**Mean nearest-neighbour distance of ZnCdO2 (R3m) as a function of thickness of a film with (11-20) faces**

This search determines the thickness of a film with (11-20) faces that gives ZnCdO2 (R3m) a mean nearest-neighbour distance of 1.986 Å within 0.002 Å. Each run is a SevenNet-0 calculation in SevenNet. The available settings are limited to 5, 6.7, 8.4 and 10.1 Å.

The search begins at 5 Å, which gives 1.972 Å.
Starting from an extreme setting gave a value that is too low. That leaves settings on one side only, and the next run, with 8.4 Å, gives 2.002 Å.
Runs at 5 Å and 8.4 Å lie on either side of the target, so 6.7 Å is tried in between, giving 1.987 Å.
This run is within the tolerance. No further settings are tried.